Target: a mean nearest-neighbour distance of 2.5680 Å for GaFe3 (Cu3Au type), within 0.0008 Å. The setting varied is strain along [001] under uniaxial stress, and each run uses PET-OMat-S in UPET. Only the following settings can be calculated: -2.4, -1.6, -0.8 and 0 %.

The first run, at 0 %, gives 2.5845 Å.
Current value: too high. As stretching a crystal usually moves its atoms apart, the search turns to -1.6 %, which returns 2.5733 Å.
A linear estimate from the last two runs puts the target near -2.36 %. The closest setting available, -2.4 %, gives 2.5682 Å.
The result is close enough to the target, and no further runs are needed.